Adjusting the biaxial strain in the (110) plane to obtain a given volume per atom in NbCo2 (cubic Laves)

At which biaxial strain in the (110) plane does the volume per atom of NbCo2 (cubic Laves) come to 12.4 Å³, within 0.1 Å³? I answered this with calculations using PET-MAD-S 1.6 in UPET 0.3.1. Only -2.25, -1.5, -0.75 and 0 % can be used as settings.

I started at -1.5 %, which gives 12.1 Å³. At this point the result was too low. It is known that stretching a crystal usually gives it more volume, so the next run used -0.75 % and gave 12.2 Å³. The last step went in the right direction but not far enough, so I continued to 0 %. It gives 12.4 Å³. This is within the tolerance of the target, so I stopped the search here.